### Matching a target band gap within crystals that contain fluorine

The question is which of 10 crystals that contain fluorine reaches a band gap of 1.693 eV, within 0.300 eV. Each candidate is calculated in turn, with r2SCAN+rVV10+SOC in the unnamed plane-wave code.

Earlier calculations give the formation energy of each candidate. The table lists them.

```
candidate	formation energy (eV/atom)
CaCdPF (P4/nmm)	-1.961
CsAsF6 (R-3)	-2.709
CdPbPF (P4/nmm)	-0.880
CaSiF6 (Fm-3m)	-3.788
TlAsF6 (R-3)	-2.338
CaHfF6 (Fm-3m)	-4.137
RbAsF6 (R-3)	-2.697
CaSnF6 (Fm-3m)	-3.332
CaTiF6 (Fm-3m)	-3.926
CaZrF6 (Fm-3m)	-4.116
```

For crystals that contain fluorine, earlier results link formation energy and band gap. A higher formation energy mostly comes with a smaller band gap. The choice below follows this.

The first candidate, CsAsF6, gives 6.772 eV. Too high. So the next candidate has a higher formation energy. This is CdPbPF, at -0.880 eV/atom. Result: 0.796 eV. Below the target. Next candidate: TlAsF6, with a lower formation energy of -2.338 eV/atom. Result: 5.122 eV. Above the target. Next candidate: CaCdPF, with a higher formation energy of -1.961 eV/atom. Result: 1.650 eV. The result is within the tolerance. This crystal is the answer. The search took four runs.